**Finding the biaxial strain in the (001) plane that gives NbWO4 (Cmmm) a chosen mean nearest-neighbour distance**

Problem: find the biaxial strain in the (001) plane for which the calculated mean nearest-neighbour distance of NbWO4 (Cmmm) lies within 0.002 Å of 2.007 Å. Method: AM05, in SIESTA. Only the following settings are available for runs: -0.8, 0, +0.8 and +1.6 %.

The first run, at +0.8 %, gives 2.003 Å. At this stage the value is too low. Physics helps with the next step: stretching a crystal usually moves its atoms apart. We therefore choose +1.6 %, which gives 2.013 Å. The available settings +0.8 % and +1.6 % are neighbours, and the target of 2.007 Å lies between their results, yet neither result is within the tolerance. The closest of the two is +0.8 %, with 2.003 Å. A straight line between the two results reaches the target at about +1.12 %.